### Finding the biaxial strain in the (001) plane that gives ZrHfSi2O8 (I-4m2) its desired band gap

The aim here is to find the biaxial strain in the (001) plane at which ZrHfSi2O8 (I-4m2) attains a band gap of 4.982 eV, to within 0.020 eV. The answer comes from calculations with SCAN, run in VASP 6.6.1. The atomic positions and cell shapes come from a prior relaxation at the PBEsol level. Within this study, a crystal can be computed at 0, +1.5, +3 and +4.5 % only.

The search begins at 0 %, where the result is 5.407 eV. With the extreme setting of the first run giving too high a result, every remaining candidate lay on a single side of it. Of these, +1.5 % was tried next, and the calculation returned 5.271 eV. On a linear estimate from the last two runs, the target lies near +4.7 %. The nearest setting on offer is +4.5 %, with a result of 4.980 eV. That is close enough to the target of 4.982 eV, so the search stops after three runs.